**Finding the strain along [100] under uniaxial stress that gives Si4GeSnN8 (Pm) the wanted effective electron mass**

The effective electron mass of Si4GeSnN8 (Pm) should come to 1.465 mₑ, within 0.008 mₑ. I searched for the strain along [100] under uniaxial stress that does this, using GFN1-xTB in tblite 0.8.0. We can only run it at -2.4, -1.2, 0, +1.2 and +2.4 %.

At 0 %, the result was 1.511 mₑ. That is too high. One run doesn't tell which way to go, so I ran a second one at −1.2 %. It gave 1.536 mₑ. Drawing a straight line through the last two points gives about +2.2 %. The closest I could run was +2.4 %, which gave 1.406 mₑ. A straight line through the last two runs reaches the target at about +0.8 %. The nearest available setting is +1.2 %. It gave 1.462 mₑ. This lies within the tolerance of the target. The search took four runs.

Below is each run I described, in the same order.

| strain (%) | electron mass (mₑ) |
|---|---|
| 0 | 1.511 |
| −1.2 | 1.536 |
| 2.4 | 1.406 |
| 1.2 | 1.462 |